Which of 13 crystals of space group P4/mmm has a formation energy of −0.478 eV/atom, within 0.100 eV/atom? The formation energy is calculated with PBEsol in VASP 6.6.1, one candidate at a time.

We already know the mean atomic mass of each candidate. The values are these:

| candidate | mean atomic mass (u) |
|---|---|
| LaGa5Co | 78.07 |
| BaSrBi6 | 184.85 |
| CdSnTeS | 97.69 |
| LaTiAl2O6 | 33.67 |
| LiYAg2 | 77.90 |
| Mn2Al3Co | 41.63 |
| CaTaNO2 | 53.41 |
| HfTiCO | 63.59 |
| MnSn2 | 97.45 |
| PbP | 119.09 |
| SrZr2SnO6 | 48.48 |
| Li2InSb | 62.62 |
| Sr2ZrRuO6 | 46.35 |

For crystals of space group P4/mmm, earlier results show that mean atomic mass and formation energy mostly rise together: a higher mean atomic mass usually means a higher formation energy. The choice follows from this.

1. We begin with CaTaNO2. Its formation energy comes out as −2.381 eV/atom.
2. To bring the value up, we pick a crystal whose mean atomic mass is higher: PbP, at 119.09 u. The result is 0.577 eV/atom.
3. A linear estimate based on the last two results points to a mean atomic mass of about 95.66 u. We take MnSn2, whose mean atomic mass of 97.45 u is closest among those left, and get 0.155 eV/atom.
4. From a straight line through the two latest results, we expect the target near a mean atomic mass of 64.99 u. The nearest remaining candidate is HfTiCO, with 63.59 u, which gives −1.782 eV/atom.
5. A straight line through the last two results puts the target at a mean atomic mass of about 86.38 u. Among the remaining candidates, LaGa5Co comes nearest, with 78.07 u, and gives −0.457 eV/atom.

Since this result lies within the tolerance, this crystal is the one sought.